### Looking through crystals that contain aluminium for the right band gap

The question was which of 10 crystals that contain aluminium had a band gap of 4.23 eV, within 0.08 eV. We calculated the band gap one candidate at a time, with r2SCANh in VASP 6.6.1. The geometries came from an earlier relaxation with PBEsol.

We already had the mean atomic mass for each candidate, as the table below shows.

```
candidate	structure	mean atomic mass (u)
Al2GaN3	P3m1	27.62
AlIn3Sb3As	R3m	101.46
AlCuO2	R-3m	30.63
Al2Ga3InN6	P31m	38.50
ScAl2In3N6	P31m	43.95
AlGa2Cu3O6	C2/m	37.76
Sc2AlIn3N6	P31m	45.45
AlInCu2Se4	I-4	73.10
ScAlInN3	P3m1	38.13
AlSb	zinc blende	74.37
```

Earlier results for crystals that contain aluminium showed that those with a higher mean atomic mass mostly had a smaller band gap. We used that to guide the choice. The search began with Sc2AlIn3N6, at 2.51 eV. To bring the value up, the next pick had a lower mean atomic mass. It was Al2GaN3, whose mean atomic mass was 27.62 u, and the result was 4.26 eV. That result met the target, and we were done after two runs.